Question: which pressure gives Ba2PbO4 (I4/mmm) a minimum direct gap of 3.7 eV, to within 0.1 eV? Runs with GPAW at the HSE06@PBE level settle it. Relaxation of the structures was done earlier with PBE. The calculations are limited to 0, 5, 10, 15 and 20 GPa.

The first run, at 5 GPa, gives 3.1 eV. This falls short of the target, but a single run cannot show the direction. At 0 GPa, the second run yields 2.8 eV.

A straight line through the last two runs reaches the target near 15.0 GPa. The nearest available setting, 15 GPa, gives 3.5 eV. A linear estimate from the last two runs puts the target at about 19.3 GPa, so we run the closest setting, 20 GPa, and get 3.7 eV. That matches 3.7 eV within tolerance, so the search stops here, after four runs.

Every run, listed in the order it was made:

| pressure (GPa) | minimum direct gap (eV) |
|---|---|
| 5 | 3.1 |
| 0 | 2.8 |
| 15 | 3.5 |
| 20 | 3.7 |